## A target density of states near the Fermi level among crystals of space group Fm-3m

Among 13 crystals of space group Fm-3m, we seek one with a density of states near the Fermi level of 0.831 states/eV per atom within 0.030 states/eV per atom. The calculations use LAK as implemented in VASP, one candidate at a time. Known values of the mean nearest-neighbour distance, from earlier calculations, are listed for each candidate in the table.

| candidate | mean nearest-neighbour distance (Å) |
|---|---|
| SrCaRu2O6 | 2.146 |
| Ta3Mo | 2.868 |
| Sr2ZrFeO6 | 2.097 |
| Y6Al2O | 2.620 |
| AlMo3 | 2.745 |
| La2ScTiO6 | 2.159 |
| Y6Al2C | 2.639 |
| Ta3Ru | 2.827 |
| NaNdZr2O6 | 2.245 |
| Ge3Sn | 3.051 |
| AlNi3 | 2.460 |
| Ba2CoMoO6 | 2.154 |
| AlCu3 | 2.539 |

In earlier results for crystals of space group Fm-3m, a larger mean nearest-neighbour distance usually accompanies a higher density of states near the Fermi level. Candidates are chosen with this in mind.

1. SrCaRu2O6 is calculated first. The result is 0.258 states/eV per atom.
2. The result undershoots. A larger mean nearest-neighbour distance should help, so we take Ta3Mo (2.868 Å). It returns 1.107 states/eV per atom.
3. The last two results define a straight line. It meets the target at a mean nearest-neighbour distance of roughly 2.633 Å. We take Y6Al2C (2.639 Å), the nearest candidate left, and obtain 0.731 states/eV per atom.
4. We draw a straight line through the last two results. It places the target near a mean nearest-neighbour distance of 2.700 Å. The nearest remaining candidate, AlMo3 at 2.745 Å, gives 0.830 states/eV per atom.

With this result inside the tolerance, the search identifies this crystal and stops.